Finding a crystal with the wanted electron affinity among films with (11-20) faces

The question was which of 12 films with (11-20) faces had an electron affinity of 3.2 eV, within 0.1 eV. I calculated the electron affinity for one candidate at a time with LDA in Quantum ESPRESSO. I started from the band gap values that earlier calculations had produced for the candidates:

\begin{tabular}{lrrr}
\hline
candidate & crystal structure & film & band gap (eV) \\
\hline
NaCNO(11-20) & R3m & 3.5 Å & 4.94 \\
La2AlGaO6(11-20) & R-3 & 8.1 Å & 3.24 \\
ZnS(11-20) & R3m & 7.5 Å & 2.61 \\
Ga3SbAsP(11-20) & P3m1 & 4.0 Å & 1.41 \\
In2SbP(11-20) & P3m1 & 4.3 Å & 1.49 \\
GaAgO2(11-20) & P3m1 & 6.2 Å & 0.86 \\
Al2PN(11-20) & P3m1 & 6.9 Å & 1.49 \\
ZnCdO2(11-20) & R3m & 5.0 Å & 1.02 \\
InN(11-20) & wurtzite & 5.3 Å & 0.35 \\
RbLiO(11-20) & P6\_3/mmc & 6.8 Å & 1.16 \\
Ga4BiSbP2(11-20) & – & 8 Å, Bi at the surface & 0.76 \\
CaHfO2F2(11-20) & R3m & 7.3 Å & 4.73 \\
\hline
\end{tabular}

Among films with (11-20) faces, earlier results showed band gap and electron affinity mostly moving in opposite directions: a larger band gap usually meant a smaller electron affinity. This guided the choice.

The first candidate was ZnCdO2(11-20), and its electron affinity came out as 4.9 eV.

Since the value was too high, I went for ZnS(11-20), with a larger band gap of 2.61 eV. It came out at 3.7 eV.

A straight line through the last two results put the target at a band gap of about 3.27 eV. Of the crystals left, La2AlGaO6(11-20) came nearest (3.24 eV), and it gave 3.3 eV.

That matched the target of 3.2 eV within the tolerance, which made this crystal the answer.